The goal is a shear modulus of 77 GPa, within 7 GPa. The candidates are 10 crystals that contain carbon. We compute them one by one using MACE-MPA-0 in MACE.

Earlier calculations already give the formation energy for each candidate. The table shows them.

| candidate | formation energy (eV/atom) |
|---|---|
| HfNbAl4C6 (C2/m) | 0.065 |
| Si6GeSn4C (Pc) | 0.187 |
| Ta3Al2SiC5 (P1) | -0.046 |
| Zr2Hf4C5N (C2) | -1.148 |
| Hf2TiC2N (I4mm) | -1.267 |
| ZrTaAlC (P3m1) | -0.611 |
| Hf2TiCN2 (I4mm) | -1.564 |
| Si4SnC5 (Imm2) | -0.024 |
| Si4SnC5 (I-4m2) | -0.036 |
| GeSn8C (Imm2) | 0.289 |

Earlier results for crystals that contain carbon show a trend. Those with a higher formation energy mostly have a lower shear modulus. We use this to guide the choice.

First up is Si6GeSn4C, which gives 22 GPa. Too low. We move to ZrTaAlC, whose formation energy is lower at -0.611 eV/atom. That gives 91 GPa. That is too high. So we want a crystal whose formation energy is higher. We take Ta3Al2SiC5, with a formation energy of -0.046 eV/atom. It gives 75 GPa. This is close enough to 77 GPa. So this crystal is the one we wanted.